Among 9 films with (101) faces, a crystal with a band gap of 2.43 eV within 0.10 eV is sought. The band gap is calculated for one candidate at a time, with r2SCAN+D3(BJ)-ATM in the unnamed code.

The table below lists the mean nearest-neighbour distance of each candidate, taken from earlier calculations.

```
candidate     crystal structure    film  mean nearest-neighbour distance (Å)
ZrSO(101)                P4/nmm   9.3 Å                                 2.27
SrCu2S2(101)             I4/mmm  10.7 Å                                 2.44
V8Au(101)                I4/mmm  11.6 Å                                 2.46
BiVO4(101)               I4_1/a   9.3 Å                                 1.79
PdPt(101)                P4/mmm  13.5 Å                                 2.74
Cu2Ag3(101)              P4/nmm  11.2 Å                                 2.63
TiO2(101)              I4_1/amd   3.5 Å                                 1.83
V5S4(101)                  I4/m  11.8 Å                                 2.31
HfO2(101)              P4_2/nmc   8.8 Å                                 2.06
```

A trend is known from earlier results for films with (101) faces: a larger mean nearest-neighbour distance mostly goes with a smaller band gap. It is applied here to guide the choice.

For Cu2Ag3(101), the first candidate, a band gap of 0.00 eV is obtained. A smaller mean nearest-neighbour distance is sought because the last value is too low. The candidate HfO2(101) (2.06 Å) is taken and gives 4.82 eV. By linear estimate, the target corresponds to a mean nearest-neighbour distance of about 2.34 Å. The next candidate is therefore V5S4(101), whose mean nearest-neighbour distance is 2.31 Å. It gives 0.00 eV. A straight line through the last two results puts the target at a mean nearest-neighbour distance of about 2.18 Å. Of the remaining candidates, ZrSO(101) comes nearest (2.27 Å) and gives 1.63 eV. No crystal was found. The mean nearest-neighbour distance sought was narrowed to the range from 2.06 Å to 2.27 Å by the results and the guiding rule, and no untried candidate falls within it. The closest value, 1.63 eV, was recorded for ZrSO(101).